We search 14 crystals of space group R3m for a formation energy of -2.472 eV/atom within 0.100 eV/atom, computing one candidate at a time with PBEsol in CP2K 2026.2.

The following table shows, for each candidate, the volume per atom that earlier calculations report.

```
candidate,volume per atom (Å³)
TiWSiC,12.8
TaVSiC,12.6
Zr2Si3Ge3C2,17.8
CdZnS2,22.2
BaSrHf2O6,14.0
KNO3,15.5
Ge2SnPb5C2,25.9
In5BiSb3P,34.1
CdAl2O4,11.1
CdPbSeS,24.5
In2SbP,30.5
ZrHf2PC,16.9
Al3In2P5,22.7
TiNbC,13.4
```

Among crystals of space group R3m, those with a larger volume per atom mostly have a higher formation energy in earlier results, and this guides our choice.

The search begins with TiNbC. The calculation yields a formation energy of -0.614 eV/atom.

Too high, so you choose CdAl2O4, whose volume per atom is smaller at 11.1 Å³. The calculation gives -2.441 eV/atom.

The value is close enough to -2.472 eV/atom, so this crystal is the answer.